The task is to find the biaxial strain in the (100) plane at which LuScTa2O8 (P2) has a minimum direct gap of 4.803 eV, within 0.004 eV, using LAK calculations in VASP. The structures themselves come from an earlier relaxation with r2SCAN. Not every setting is open to calculation. Runs can be carried out at -0.75, 0, +0.75 and +1.5 % only.

A first calculation is made at 0 %. It returns 4.833 eV. With the value too high and no direction yet known, the next calculation goes to +1.5 %. It returns 4.775 eV. A straight line through the last two runs reaches the target at about +0.78 %. The nearest available setting is +0.75 %, which gives 4.804 eV. Close enough: the search is complete.